Target: an ionisation energy of 3.95 eV ± 0.07 eV, sought among 10 films with (11-20) faces. Each candidate is a separate PBEsol calculation in VASP.

Earlier calculations give the following values of band gap for the candidates:

```
candidate          crystal structure    film  band gap (eV)
In2SbAs(11-20)                  P3m1   8.9 Å            1.0
Al3In2AsP4(11-20)                R3m   4.0 Å            2.0
Li2AlCuAs2(11-20)                R3m   8.3 Å            0.5
MgCdAsCl(11-20)                 P3m1   4.4 Å            1.3
SrCuSb(11-20)               P6_3/mmc   6.7 Å            0.3
GaInS3(11-20)                    R3c   6.4 Å            1.1
Ga2InAs2P(11-20)                P3m1   6.1 Å            0.3
YScIn2N4(11-20)                 R-3m   6.7 Å            0.3
YCuSO(11-20)                     R3m  11.4 Å            1.5
Al5AsP2N2(11-20)                 R3m   3.6 Å            1.8
```

For films with (11-20) faces, earlier results link a larger band gap to a higher ionisation energy in most cases, so candidates were chosen with this in mind.

1. Al5AsP2N2(11-20) is calculated first and gives 5.48 eV.
2. To bring the value down, a candidate with a smaller band gap is needed. Li2AlCuAs2(11-20), whose band gap is 0.5 eV, gives 3.92 eV.

This crystal meets the target within the tolerance, and the search finished after two runs.